# Biaxial strain in the (0001) plane as a means of setting the density of GeBiSb3Te7 (P3m1)

For GeBiSb3Te7 (P3m1), the question is which biaxial strain in the (0001) plane brings the density to 6.72 g/cm³, within 0.01 g/cm³. This is answered by calculations with rev-vdW-DF2 in VASP. Runs are limited to -3.6, -2.4, -1.2 and 0 %, and no intermediate settings are available.

Starting at 0 %, we obtain 6.65 g/cm³.

Physically, stretching a crystal usually lowers its density. As the value so far is too low, the next run was made with -1.2 %, which yields 6.72 g/cm³. The deviation from the target is now within the tolerance. In all, two runs were made.